The question here is at which share of Y replaced by La the density of Y3ScO6 (R3) reaches 4.81 g/cm³, within 0.05 g/cm³. We answer it with PBE calculations in VASP. The available settings are limited to 0, 33.3, 66.7 and 100 %.

At 33.3 %, the first calculation yields 5.25 g/cm³.

Since the value is too high and one run shows no direction, we add a run at 100 %. It comes out at 5.80 g/cm³.

We went in the wrong direction, so we turn around and calculate at 0 %. The result is 4.84 g/cm³.

This lies within the tolerance around the target of 4.81 g/cm³, and the search stops after three runs.